## Finding the biaxial strain in the (001) plane that sets the minimum direct gap of Al3GaSb2As2 (Cmm2)

For Al3GaSb2As2 (Cmm2), the biaxial strain in the (001) plane is changed until the minimum direct gap is 0.83 eV, within 0.01 eV. All runs are done with HSE06@PBE in GPAW 26.7.0. The structures used here were relaxed with PBEsol before these calculations were made. Only the values 0, +1.2, +2.4 and +3.6 % can be sampled in the calculations.

The starting point is 0 %. It gives 1.10 eV. Run one used the outermost setting, and the value came out too high. The remaining settings are all on one side. The search moved to +1.2 %. This run gave 1.09 eV. The value moved toward the target but did not reach it. The next run goes further, to +3.6 %. It gives 0.84 eV. The result is within the tolerance, so the search stops. In total we made three runs.